The minimum direct gap of crystals that contain zinc: a screening for a specified value

The question is which of 15 crystals that contain zinc has a minimum direct gap of 2.132 eV, within 0.100 eV. The minimum direct gap is calculated for one candidate at a time with PBE in CP2K. The following table gives, for each candidate, the mean nearest-neighbour distance taken from earlier calculations.

| candidate | structure | mean nearest-neighbour distance (Å) |
|---|---|---|
| Zn2Cd2SeS3 | P3m1 | 2.4452 |
| ZnCdTeSe | P3m1 | 2.5953 |
| Zn2Pb3Se2S3 | Cm | 2.5167 |
| ZnGa2S4 | I-4 | 2.3234 |
| RbZnF3 | cubic perovskite | 2.2753 |
| Zn4TeS3 | Cm | 2.4051 |
| Zn4Si3GeN8 | P-4 | 1.8459 |
| ZnCdSe2 | P3m1 | 2.5598 |
| Zn2SeS | P-4m2 | 2.4013 |
| ZnPtSe2 | C2/m | 2.4388 |
| YZnGaO4 | R3m | 2.0137 |
| Zn3Cd4Se7 | Imm2 | 2.5648 |
| ZnSiO3 | R-3 | 1.8349 |
| K4ZnP2 | R-3m | 2.8596 |
| Zn3Sn5SeS7 | P3m1 | 2.5458 |

Earlier results show a trend for crystals that contain zinc: those with a larger mean nearest-neighbour distance mostly have a smaller minimum direct gap. Candidates are chosen with this in mind.

The first crystal taken up is Zn2Pb3Se2S3, and its minimum direct gap is found to be 1.298 eV.

As the value is too low, a candidate with a smaller mean nearest-neighbour distance is selected, namely ZnGa2S4, with 2.3234 Å. Its result is 2.177 eV.

This crystal is therefore the one sought, and the search ends here.